The question: which of 10 crystals of space group Pmm2 has a formation energy of -0.5068 eV/atom, within 0.0600 eV/atom? We calculate the formation energy with MACE-MPA-0 in MACE 0.3.16, one candidate at a time. From earlier calculations we already know the mean nearest-neighbour distance of each candidate:

```
candidate   mean nearest-neighbour distance (Å)
Hf3TiS8                                    2.44
Sc3Al2GaN6                                 2.11
GaIn3Sb4                                   2.78
SrHf2SnO6                                  2.12
Fe2CoNi                                    2.49
Zr4Hf3Sn                                   3.12
TaMoN2                                     2.20
Si3Ge4Sn                                   2.44
AlSb3P4                                    2.54
Ga4As3P                                    2.43
```

For crystals of space group Pmm2, earlier results suggest a simple rule: a larger mean nearest-neighbour distance mostly means a higher formation energy. We follow it here.

1. The first candidate, Sc3Al2GaN6, comes out at -1.3231 eV/atom.
2. Too low, so we move to a larger mean nearest-neighbour distance and try Ga4As3P (2.43 Å), which gives -0.3712 eV/atom.
3. Too high, so we move to a smaller mean nearest-neighbour distance and try TaMoN2 (2.20 Å), which gives -0.6949 eV/atom.

Let's close this search. Our rule and the runs so far tell us the right crystal should sit between 2.20 Å and 2.43 Å in mean nearest-neighbour distance. There is no remaining candidate in that interval. Of everything we computed, Ga4As3P came closest, with -0.3712 eV/atom.